# The pressure at which TiSe2 (CdI2 type) reaches a chosen volume per atom

The task is to find the pressure at which the volume per atom of TiSe2 (CdI2 type) reaches 20.99 Å³, within 0.20 Å³. We answer it with PBE+D3(BJ) calculations in the unnamed code. Here the available settings are -1, 0, 18 and 60 GPa, and results exist for no others.

We begin at 0 GPa and obtain 20.54 Å³. We know that pressure lowers the volume per atom. With the value so far too low, this tells us to continue with -1 GPa, and that run yields 21.11 Å³. This is within the tolerance, so the search ends here after two runs. Interpolating between the runs, we estimate that a value of exactly 20.99 Å³ would lie at about -0.79 GPa.